Among 12 crystals of space group P-3m1, one is sought whose formation energy lies within 0.05 eV/atom of −1.31 eV/atom. Each candidate is calculated in turn with MACE-MPA-0 in MACE.

For each candidate, the mean nearest-neighbour distance is already available from previous calculations, as follows.

| candidate | mean nearest-neighbour distance (Å) |
|---|---|
| TiMoN2 | 2.142 |
| RuMo2Si6 | 2.428 |
| InTl2CuCl6 | 2.703 |
| SrAu2SnO4 | 2.094 |
| LaAl2Ge2 | 2.688 |
| Zr4Nb2CN5 | 2.264 |
| Ni6Cu2AuSn3 | 2.571 |
| EuCd2As2 | 2.826 |
| TiCdAg2O4 | 2.077 |
| Mg2Cu4SiSn | 2.467 |
| SrSi2Pb2 | 2.929 |
| Cu5Pt | 2.566 |

Within crystals of space group P-3m1, the mean nearest-neighbour distance and the formation energy have so far tended to rise together, those with a larger mean nearest-neighbour distance mostly having a higher formation energy. This informs the selection. The first candidate is LaAl2Ge2, and its formation energy comes out at −0.48 eV/atom. The result exceeds the target. The next candidate therefore has a smaller mean nearest-neighbour distance: Zr4Nb2CN5 (2.264 Å), which gives −1.35 eV/atom. The crystal sought has thus been found, and the search is complete.